Finding a crystal with a target density among crystals that contain zinc

Which of the 13 crystals that contain zinc has a density within 0.100 g/cm³ of 6.231 g/cm³? I calculated the candidates in turn with Stillinger-Weber, using LAMMPS.

The mean atomic mass is already known for all candidates:

```
candidate           mean atomic mass (u)
Zn7CdS8 (P3m1)                        52
Zn3Cd3SeS5 (P3m1)                     64
Zn8SeS7 (P3m1)                        52
ZnCd2HgSe4 (P-4m2)                   101
Zn6TeS5 (P3m1)                        57
ZnCd3HgTe5 (P1)                      124
CdZnS2 (Pmc2_1)                       60
Zn2Hg3Te4Se (Cm)                     132
Zn3CdSe2S2 (R3m)                      66
ZnCd2S3 (Imm2)                        64
ZnCdHgSe3 (C222_1)                   103
Zn2Cd2TeSe3 (Pm)                      90
ZnHg3Te2SeS (Cm)                     129
```

As a guide, earlier results for crystals that contain zinc suggest that a higher mean atomic mass usually goes with a higher density, and candidates are chosen on that basis.

Starting with ZnCdHgSe3, the result is 6.530 g/cm³.

That is too high, so the next candidate should have a lower mean atomic mass: ZnCd2HgSe4, at 101 u. It gave 6.325 g/cm³.

This is the crystal in question, and the search ends after two runs.